Density of states near the Fermi level across crystals that contain rhodium: locating a target value

Which of 11 crystals that contain rhodium reaches a density of states near the Fermi level of 0.46 states/eV per atom, to within 0.03 states/eV per atom? Candidates are calculated in turn with HSE06 in the unnamed plane-wave code. The calculations rest on structures relaxed earlier with PBEsol.

The table gives the known mean atomic mass of every candidate.

| candidate | structure | mean atomic mass (u) |
|---|---|---|
| MnGaNiRh | Pmmm | 72 |
| GaRh3Ge2 | P6/mmm | 87 |
| PtRhMo6 | Pm-3 | 109 |
| AlGaCu2Rh2Ru2 | P4mm | 79 |
| Cu2Rh | Immm | 77 |
| MnInNiRh | Pmmm | 83 |
| Co3Rh | Cu3Au type | 70 |
| MnAlNiRh | Pmmm | 61 |
| LaRh2Ge2 | I4/mmm | 98 |
| MnCoRhGe | F-43m | 72 |
| MnZnNiRh | Pmmm | 70 |

The choice is guided by earlier results for crystals that contain rhodium: in these, a higher mean atomic mass mostly comes with a higher density of states near the Fermi level. Cu2Rh comes first and gives 0.64 states/eV per atom. Since the result exceeds the target, the next choice is Co3Rh, whose mean atomic mass of 70 u is lower. It yields 0.47 states/eV per atom. This is the crystal sought, and the search ends.